Our goal here is a density of 2.1 g/cm³ for AlH3 (Fd-3m), within 0.1 g/cm³. We vary the share of Al replaced by Ga and calculate each setting with PBE in GPAW. The settings we can actually compute are 0, 25, 50, 75 and 100 %, and that is the full list.

We start at 50 % and get 1.7 g/cm³.

We need a higher value but can't tell the direction from one run, so we check 75 %. It gives 2.0 g/cm³.

That falls inside the tolerance around the target, and we are done after two runs.